A survey of crystals that contain osmium for a prescribed mean nearest-neighbour distance

Which of 8 crystals that contain osmium has a mean nearest-neighbour distance of 2.6757 Å, to within 0.0400 Å? To answer this, the mean nearest-neighbour distance is calculated with rev-vdW-DF2 in CP2K for one candidate at a time. The table below gives the mean atomic mass of every candidate, which is known in advance.

```
candidate  structure  mean atomic mass (u)
CsOs2O6        Fd-3m                 67.71
OsSi       CsCl type                109.16
Os2N3F3           C2                 59.93
HfOs       CsCl type                184.36
ZrOs       CsCl type                140.73
OsAsS         P2_1/c                 99.07
OsO4            C2/c                 50.85
TiOs       CsCl type                119.05
```

Earlier results for crystals that contain osmium show that those with a higher mean atomic mass mostly have a larger mean nearest-neighbour distance, and this guides the choice of candidates. For OsSi, the first candidate, the calculation yields 2.5596 Å. The result lies below the target. A candidate with a higher mean atomic mass is therefore selected, namely TiOs, at 119.05 u, and its calculation yields 2.6688 Å. Accordingly, this is the crystal that was looked for, and no further candidates need be examined.